A crystal with a chosen band gap among crystals that contain antimony

To identify which of 13 crystals that contain antimony has a band gap of 0.324 eV within 0.080 eV, we calculate the candidates one at a time with PBE in ABINIT 10.8.3.

For every candidate, the mean atomic mass is already known and appears in the following table.

```json
[
  {"candidate": "Os2BSb", "structure": "P2_1", "mean atomic mass (u)": 128},
  {"candidate": "InAlSb2", "structure": "P-4m2", "mean atomic mass (u)": 96},
  {"candidate": "AlGa2SbAs2", "structure": "Cm", "mean atomic mass (u)": 73},
  {"candidate": "In3SbS4", "structure": "I-43m", "mean atomic mass (u)": 74},
  {"candidate": "GaSb", "structure": "P4/mmm", "mean atomic mass (u)": 96},
  {"candidate": "Li3Sb", "structure": "Fm-3m", "mean atomic mass (u)": 36},
  {"candidate": "In2TlSbS4", "structure": "I-42m", "mean atomic mass (u)": 86},
  {"candidate": "AlGa2SbP2", "structure": "Cm", "mean atomic mass (u)": 58},
  {"candidate": "K2TaSbO6", "structure": "Fm-3m", "mean atomic mass (u)": 48},
  {"candidate": "Al4In2Sb4AsP", "structure": "P3m1", "mean atomic mass (u)": 78},
  {"candidate": "Ag5HgSbO6", "structure": "P-31c", "mean atomic mass (u)": 74},
  {"candidate": "GaInSb2N4", "structure": "R3m", "mean atomic mass (u)": 61},
  {"candidate": "Ba2SbPO6", "structure": "Fm-3m", "mean atomic mass (u)": 52}
]
```

Earlier results for crystals that contain antimony show that those with a higher mean atomic mass mostly have a smaller band gap, and this trend guides the choice among the candidates.

1. The search begins with Ba2SbPO6, which yields 1.902 eV.
2. To bring the value down, we select InAlSb2, whose mean atomic mass of 96 u is higher, and obtain 0.263 eV.

This crystal is the one sought, and the search ends.